At which pressure does the Fermi velocity of Hg2TeSe (R-3m) come to 6.188 ×10⁵ m/s, within 0.010 ×10⁵ m/s? This is determined with PBE in GPAW. Calculations are available for 0, 0.5, 1 and 1.5 GPa only.

The first calculation, at 0 GPa, results in 5.919 ×10⁵ m/s. The first run was made at the extreme setting and gave a value that is too low, so only settings on one side remain. The next run, at 0.5 GPa, gives 6.013 ×10⁵ m/s.

From the last two runs, a straight line suggests about 1.43 GPa. The closest setting available is 1.5 GPa, which yields 6.193 ×10⁵ m/s. This result lies within the tolerance, so no further runs are made.

For reference, the runs are collected below in chronological order.

| pressure (GPa) | mean Fermi velocity (×10⁵ m/s) |
|---|---|
| 0 | 5.919 |
| 0.5 | 6.013 |
| 1.5 | 6.193 |